We look for a band gap of 1.0 eV, within 0.2 eV, among 10 crystals of space group Pmn2_1. Each candidate is calculated separately. The method is GLLB-SC, the program GPAW. The crystal structures were relaxed beforehand with PBE. We start from the mean atomic mass, which is known for all candidates:

```
candidate   mean atomic mass (u)
ZnCd2TeSeS                  88.1
BaCaH4                      30.2
HfNF                        70.5
SrCaH4                      22.0
CaPbH4                      41.9
YHO2                        30.5
GaAlP2                      39.7
In2SeS                      85.2
CdZnS2                      60.5
Zn2TeSe                     84.3
```

We choose the next candidate with a rule from earlier results. For crystals of space group Pmn2_1, the band gap is mostly smaller when the mean atomic mass is higher.

We begin with YHO2 and obtain 8.5 eV. This is too high. So we pick a crystal with a higher mean atomic mass: ZnCd2TeSeS, with 88.1 u. It gives 1.1 eV. This is the crystal we want. It took two runs to find it.